Search over share of Ga replaced by In for a target volume per atom in GaAlN2 (Cm)

Goal: find the share of Ga replaced by In at which the volume per atom of GaAlN2 (Cm) reaches 12.413 Å³, within 0.090 Å³. We run PBE calculations in the unnamed code. The setup allows runs at 0, 33.3, 66.7 and 100 % and at no other settings.

The run at 100 % gives 13.060 Å³. The first run sits at an end of the available settings and comes out too high. That leaves settings on one side only. Next is 33.3 %, which gives 11.800 Å³.

From the last two runs a straight line gives roughly 66 %. We take 66.7 % as the nearest setting. Result: 12.377 Å³. This is within the tolerance, so the search stops here.